Using VASP with LAK, candidates from 8 crystals that contain potassium are calculated one by one until one has an effective electron mass of 0.52 mₑ within 0.01 mₑ. All crystal structures had been relaxed with PBEsol before these calculations. The band gap of each candidate is known from earlier calculations, as listed below.

```
candidate,structure,band gap (eV)
K4Cl3F,Pm-3m,5.569
K2Ge2I3Br3,Cm,0.586
KSrHfBiO6,P4_2/mmc,1.061
CsKIBr,P4mm,4.367
K3NaCr2O8,P-3m1,3.264
KAgH2O2,Pma2,1.759
K4ClF3,Pm-3m,5.990
K2SnPbO3,C2,1.529
```

Among crystals that contain potassium, earlier results show that a larger band gap mostly goes with a larger effective electron mass, and the choice follows this. Starting with K2SnPbO3 gives 0.49 mₑ. Below target, so the search moves to a larger band gap: KAgH2O2 at 1.759 eV gives 0.52 mₑ. This crystal is the one sought, matching 0.52 mₑ. The search ends after two runs.